The question is at which strain along [110] under uniaxial stress the density of TaNb3B4 (Pm-3m) reaches 8.688 g/cm³, within 0.007 g/cm³. Calculations with SG4 in VASP are used to answer it. Calculations could be carried out only at the following settings: -1.6, -0.8, 0, +0.8 and +1.6 %.

A first calculation was made at +0.8 %. It gave 8.721 g/cm³. Since the value so far is too high and stretching a crystal usually lowers its density, the search continued with +1.6 %. This run gave 8.688 g/cm³. The target is thus met within the tolerance, and the search concludes.